We want to find the pressure at which the change in volume per atom of Sc2AlGaO6 (R3) reaches -4.014 %, within 0.200 %. To answer this, we run SevenNet-l3i5 calculations in SevenNet 0.13.0. Calculations can be run only at the settings 2.5, 5, 7.5 and 10 GPa.

A first run at 2.5 GPa gives a value of -1.396 %. Too high at the first, end-of-range setting. That leaves settings on one side only. The next, 5 GPa, gives -2.695 %.

If we draw a straight line through the last two results, it meets the target near 7.5 GPa. We therefore run at 7.5 GPa, the closest available setting, and obtain -3.910 %. Since this falls within the tolerance, the search ends after three runs.